Out of 10 films with (100) faces, we want the one with an ionisation energy of 5.32 eV, give or take 0.09 eV. Each candidate gets its own PBEsol+D3(BJ) run in GPAW. We didn't relax the structures in this step. They'd been relaxed with r2SCAN before.

Here is what earlier calculations give for the band gap of each candidate.

| candidate | crystal structure | film | band gap (eV) |
|---|---|---|---|
| Ga2InSb3(100) | I-4m2 | 8.8 Å | 0.49 |
| Al2O3(100) | C2/m | 11.5 Å | 4.47 |
| Ga2SeS(100) | Pmn2_1 | 9.3 Å | 1.10 |
| B2Te5(100) | I4/m | 11.5 Å | 0.55 |
| Al4GaP5(100) | Imm2 | 7.8 Å | 1.37 |
| Ga5As3P2(100) | Imm2 | 5.9 Å | 0.31 |
| CsBaI3(100) | Pnma | 9.1 Å | 3.65 |
| Ga5As4P(100) | Imm2 | 6.0 Å | 0.31 |
| Al3As2P(100) | I-4m2 | 6.0 Å | 0.32 |
| SnSiO4(100) | P-42_1m | 6.8 Å | 2.16 |

Earlier results on films with (100) faces tell us something. Band gaps and ionisation energies mostly rise together there. A larger band gap points to a higher ionisation energy. That guides the search.

Let's begin with CsBaI3(100). We get 5.98 eV. Too high. So next we want a smaller band gap. That's SnSiO4(100), at 2.16 eV. It gives 7.64 eV. With SnSiO4(100) we drifted away from the target. So there's more to it than the band gap. Let's continue. A candidate with a smaller band gap should bring the value down. The next one is Ga5As3P2(100), whose band gap is 0.31 eV, and it gives 5.22 eV. A linear estimate from the last two results says: band gap near 0.39 eV. The nearest candidate left is Al3As2P(100), with 0.32 eV. Result: 5.32 eV. This crystal fits. The search ends here.